We ask at which pressure the density of CaSnO3 (R3m) reaches 5.442 g/cm³, within 0.020 g/cm³, and answer this with calculations using PBEsol in VASP 6.6.1. We restrict the runs to 0, 4, 8 and 16 GPa, and no intermediate settings are computed.

A first run at 0 GPa returns 5.159 g/cm³. The current result is too low, and pressure raises the density. The next run therefore uses 8 GPa and yields 5.429 g/cm³. With 5.429 g/cm³ at 8 GPa, the search reaches its target of 5.442 g/cm³ after two runs.